We have 13 crystals that contain copper. We want one with a transverse speed of sound of 3.55 km/s, give or take 0.05 km/s. Each candidate is calculated separately with EAM in LAMMPS. Before starting, look at the mean atomic mass. The table gives it for all candidates.

| candidate | mean atomic mass (u) |
|---|---|
| Ni3CuAg2 (P3m1) | 75.9 |
| Co2Cu (C2/m) | 60.5 |
| CoNiCu2 (P4mm) | 61.2 |
| CoCuAg (P3m1) | 76.8 |
| Cu7Au (Fm-3m) | 80.2 |
| FeNi2Cu (P2/m) | 59.2 |
| Al2Cu (I4/mcm) | 39.2 |
| CoCu5 (P-3m1) | 62.8 |
| CoNiCu (C2/m) | 60.4 |
| CoCuAu2 (C2/m) | 129.1 |
| CoNi2Cu (P4mm) | 60.0 |
| Co2NiCu (P2/m) | 60.0 |
| Fe2CoCu (P2/m) | 58.5 |

Earlier work on crystals that contain copper gives us a hint. If the mean atomic mass is higher, the transverse speed of sound is mostly lower. We follow this hint when choosing.

First we calculate Ni3CuAg2. The result is 1.88 km/s. This falls short of the target. Next we look for a lower mean atomic mass. We take Al2Cu, whose mean atomic mass is 39.2 u. It yields 3.54 km/s. That is a match. The crystal meets the target of 3.55 km/s, and the search ends after two runs.